Finding the pressure at which the maximum zone-centre phonon frequency without LO shift of BP (zinc blende) is 854 cm⁻¹, within 4 cm⁻¹, took several PBEsol calculations in Quantum ESPRESSO 7.5, which I describe below. I should add that I can only run the calculations at 0, 5, 10 and 20 GPa and at nothing in between.

The first setting was 5 GPa, with a result of 834 cm⁻¹.

This was below the target, but with only one run I could not tell which direction to take, so I tried 10 GPa next and got 856 cm⁻¹. Since this lies within the tolerance, the search was complete after two runs.